**Searching among crystals that contain tin for a given minimum direct gap**

This search runs through 14 crystals that contain tin to find a minimum direct gap of 1.293 eV, allowing 0.090 eV. Calculations with PBEsol in the unnamed plane-wave code are done for one crystal at a time.

The table lists the formation energy of each candidate, taken from earlier calculations.

```
candidate     structure  formation energy (eV/atom)
ZnSnP2            I-42d                       -0.19
Ge4Sn2Te3Se3         Cm                       -0.21
SnPbB2O6            R-3                       -2.02
Ti3SnPb2O9        P-3m1                       -2.34
Sn2CN4               Pm                        0.64
Hf2SnO6            Immm                       -2.81
SnPb3Te4           C2/m                       -0.35
HfSnO4             Cmmm                       -2.62
ZrSnO3             P4mm                       -2.47
ZrSn2N4              Pm                       -0.33
Lu2Sn2O7           C2/m                       -2.47
SiSn3O8              C2                       -1.85
SnSiO4            P-3m1                       -1.87
ZnSnO3              R32                       -1.58
```

Previous results for crystals that contain tin relate the two properties. Those with a higher formation energy mostly have a smaller minimum direct gap, and this directs the choice.

1. The first candidate is Sn2CN4. Its minimum direct gap comes out as 0.260 eV.
2. The result falls short of the target. The next candidate should have a lower formation energy, and SnPb3Te4, at -0.35 eV/atom, is chosen. It yields 0.399 eV.
3. To raise the value, a candidate with a lower formation energy is taken: ZnSnO3, at -1.58 eV/atom. The result is 1.252 eV.

The target was 1.293 eV. This crystal meets it within the tolerance, so the search stops here.